At which biaxial strain in the (110) plane does the minimum optical phonon frequency of GaAs (zinc blende) reach 266.6 cm⁻¹, within 1.0 cm⁻¹? Calculations with PBE+D3 in SIESTA answer this. We can compute results at -2, -1, +1 and +2 %, and at no other setting.

We start at +2 %. The result is 247.9 cm⁻¹.

The search started from an extreme setting. That run gave a value that was too low. All remaining settings therefore lie on one side. The next choice was +1 %, which gave 252.1 cm⁻¹.

A linear estimate from the last two runs points to about -2.5 %. We run the closest setting, -2 %, and get 269.8 cm⁻¹.

By a linear estimate from the last two runs, the target lies near -1.5 %. The closest setting is -1 %. Its result is 266.7 cm⁻¹.

This is close enough to the target of 266.6 cm⁻¹. The search stops here.